## Bulk modulus as a selection criterion for crystals of the NiAs type

The aim is to identify which of 9 crystals of the NiAs type has a bulk modulus of 79.9 GPa, within 9.0 GPa. The bulk modulus is calculated for one candidate at a time, using LDA in SIESTA 5.4.2. The formation energy of each candidate is known from earlier calculations and is listed below.

```
candidate  formation energy (eV/atom)
CdSe                           -0.472
PdTe                           -0.301
HfN                            -2.388
AuSn                           -0.124
PdSe                           -0.252
PdS                            -0.383
GaAs                           -0.029
TaN                            -1.598
ZnS                            -0.669
```

In earlier results for crystals of the NiAs type, those with a higher formation energy have mostly shown a lower bulk modulus. The search makes use of this relation when selecting candidates.

The first calculation is carried out for TaN and yields a bulk modulus of 384.1 GPa. Since the result exceeds the target, the next candidate should have a higher formation energy. GaAs, at -0.029 eV/atom, is selected and yields 84.1 GPa. The value agrees with the target of 79.9 GPa within the tolerance, so this crystal is the one being looked for.